## Finding the pressure that gives CsBr (CsCl type) a target elastic constant C44

The task is to find the pressure at which CsBr (CsCl type) has an elastic constant C44 of 16.0 GPa, to within 1.0 GPa. The calculations use PBEsol in VASP 6.6.1. We can only run the calculation at the following settings: 0, 2, 4 and 8 GPa.

Our first calculation is at 0 GPa. It gives 8.4 GPa. With the first run at one end of the range giving too low a value, the search can only continue toward the other end. The next step is 4 GPa, which yields 22.1 GPa. Drawing a straight line through the last two points, we expect the target at about 2.2 GPa. At 2 GPa, the nearest setting we can use, the result is 15.6 GPa. Since this lies within the tolerance, we stop here.